Objective: a minimum direct gap of 10.0 eV ± 0.3 eV among 9 crystals of space group Fm-3m that contain fluorine. Method: G0W0@PBE in VASP 6.6.1, one candidate per run. Structures used here come from an earlier relaxation with PBEsol. For guidance, the mean atomic mass of each candidate is known and tabulated here.

```json
[
  {"candidate": "NaBiF6", "mean atomic mass (u)": 43},
  {"candidate": "Cs2GaAgF6", "mean atomic mass (u)": 56},
  {"candidate": "NaPF6", "mean atomic mass (u)": 21},
  {"candidate": "KNa2AlF6", "mean atomic mass (u)": 23},
  {"candidate": "NaSbF6", "mean atomic mass (u)": 32},
  {"candidate": "Cs2AlAgF6", "mean atomic mass (u)": 51},
  {"candidate": "Rb2SiF6", "mean atomic mass (u)": 35},
  {"candidate": "Cs2InAgF6", "mean atomic mass (u)": 60},
  {"candidate": "K2SiF6", "mean atomic mass (u)": 24}
]
```

Guiding rule, from earlier results for crystals of space group Fm-3m that contain fluorine: the mean atomic mass and the minimum direct gap mostly move in opposite directions, so a higher mean atomic mass points to a smaller minimum direct gap. Cs2GaAgF6 is calculated first and gives 5.6 eV. The result is too low. NaSbF6, with a lower mean atomic mass (32 u), follows and gives 10.0 eV. This crystal meets the target, and no further candidates need to be checked.